Among 13 crystals of three elements, one is wanted with a minimum direct gap of 2.2 eV, give or take 0.1 eV. The minimum direct gap comes from PBEsol calculations in the unnamed plane-wave code, run for one candidate at a time.

The table below lists the formation energy of each candidate, taken from earlier calculations.

| candidate | structure | formation energy (eV/atom) |
|---|---|---|
| CaPbO3 | R-3 | -1.8442 |
| LaScO3 | P-6m2 | -3.2513 |
| Zn3PbTe4 | P6_3mc | -0.2675 |
| Sc5InN6 | P-3m1 | -1.6793 |
| MgHfSe3 | R-3 | -1.2349 |
| ZrTiO4 | P-4m2 | -3.2032 |
| Cd2PbSe3 | P3m1 | -0.4499 |
| ZrSn2N4 | Pm | -0.3316 |
| HfSiC2 | P6_3mc | -0.0487 |
| Al6PN5 | P31m | -1.2080 |
| Al6As5P | Cm | -0.4572 |
| Ba3Lu2O6 | I4/mmm | -3.0729 |
| Th2TeN2 | I4/mmm | -1.8795 |

Earlier results for crystals of three elements show that those with a higher formation energy mostly have a smaller minimum direct gap, which helps guide the choice.

1. The first candidate is Zn3PbTe4, and its minimum direct gap comes out as 1.0 eV.
2. Too low. Moving to a lower formation energy, the next choice is Th2TeN2 (-1.8795 eV/atom), which yields 1.5 eV.
3. Since the result is below the target, a crystal with a lower formation energy comes next. Ba3Lu2O6, at -3.0729 eV/atom, gives 2.5 eV.

After three runs, the search ends without a match. The results so far and the rule that guided the search point to a formation energy between -3.0729 eV/atom and -1.8795 eV/atom, but none of the untried candidates falls in that range. The closest result was that of Ba3Lu2O6, at 2.5 eV.